## Biaxial strain in its plane required for a target work function in VS2 (single layer)

At which biaxial strain in its plane does VS2 (single layer) have a work function of 5.628 eV, within 0.010 eV? This is determined with PW91 calculations in VASP 6.6.1. Only the following settings are available for runs: -2.4, -1.2, 0, +1.2 and +2.4 %.

Run 1 is at +2.4 %: 5.650 eV.

The first run already used a setting at the end of the range, and its value came out too high. That leaves only the settings on one side of it, so the next run uses 0 %. It gives 5.547 eV.

Next is +1.2 %, between 0 % and +2.4 %, which bracket the target. It gives 5.597 eV.

Look at +1.2 % and +2.4 %. No other setting lies between them. The target of 5.628 eV falls between their results. But both results miss the tolerance. So the search ends with +2.4 % as the closest, at 5.650 eV. Drawing a straight line between the two results gives about +1.9 %.